Using PBEsol in GPAW, we search 11 point defects in crystals that contain antimony for one with a change in volume per atom of 3.6 %, allowing a deviation of 0.2 %. Candidates are calculated one at a time. The table below collects the distance to the site's neighbours of the candidates, taken from earlier calculations.

```
candidate    crystal structure                                           defect  mean distance to neighbours (Å)
Al4Ga4SbAs7                 Pm                       Sn-doped, cell of 32 atoms                            2.642
AlIn2SbAs2                P3m1                       Hg-doped, cell of 24 atoms                            2.723
Al3SbAs2                  P3m1                                         16.7% Be                            2.358
GaIn2SbAs2                P3m1                                           25% Sn                            2.662
Al4SbAs3                 P-43m                       Sn-doped, cell of 32 atoms                            2.590
In4Ag3Sb                    Pm                                         16.7% Pb                            3.131
AlGa2Sb2As                Imm2                       Sn-doped, cell of 30 atoms                            2.772
Nb6BiSb                   Pm-3                       Sn-doped, cell of 32 atoms                            2.945
Ga5Sb2As3                  R3m                       Te-doped, cell of 30 atoms                            2.739
Zr2CuSb3                 P-4m2                                         16.7% Si                            2.740
InSb                     I-4m2  25% Pb, +1.5% biaxial strain in the (001) plane                            2.966
```

The choice of candidate is guided by earlier results for point defects in crystals that contain antimony, in which a larger distance to the site's neighbours mostly came with a larger change in volume per atom.

1. First, we calculate Sn-doped Al4SbAs3. The result is 0.2 %.
2. That is too low. Moving to a larger distance to the site's neighbours, we take Sn-doped Nb6BiSb, whose distance to the site's neighbours is 2.945 Å. Its result is 0.2 %.
3. Too low. The next choice is In4Ag3Sb with 16.7% Pb, with a larger distance to the site's neighbours of 3.131 Å, and it yields 5.1 %.
4. The value lies above the target. We therefore choose a crystal with a smaller distance to the site's neighbours, namely InSb with 25% Pb (2.966 Å), which gives 3.7 %.

With a result this close to 3.6 %, this crystal is the answer, found after four runs.